**Finding the biaxial strain in the (001) plane that gives Fe2PdIr (P4/mmm) a wanted maximum atomic spin moment**

At which biaxial strain in the (001) plane does the maximum atomic spin moment of Fe2PdIr (P4/mmm) reach 2.96 μB, within 0.01 μB? This is answered with revPBE calculations in FLEUR MaX-R8.1. Structural relaxation was done first, with PBE, and the calculations here were run on the resulting structures. The available settings are -1.6, -0.8, 0, +0.8 and +1.6 %. Runs at other values are not possible.

Run 1 is at 0 %. It gives 2.93 μB. Too low. One run alone does not tell which way to move, so a second run follows at +0.8 %, giving 2.96 μB. That is close enough to the target 2.96 μB, and the search ends after two runs.